To find the strain along [001] under uniaxial stress at which CaCO3 (Pnma) has a volume per atom of 12.97 Å³ (within 0.01 Å³), I did a series of PBE runs with VASP 6.6.1. We can run at -2, -1, 0, +1 and +2 %, but not at anything in between or beyond those.

A first calculation at +1 % came out at 12.94 Å³. Because stretching a crystal usually gives it more volume, a value that is too low tells you which side of the range to search. I therefore went to +2 % and got 12.97 Å³. That falls within the tolerance, so no further runs were needed.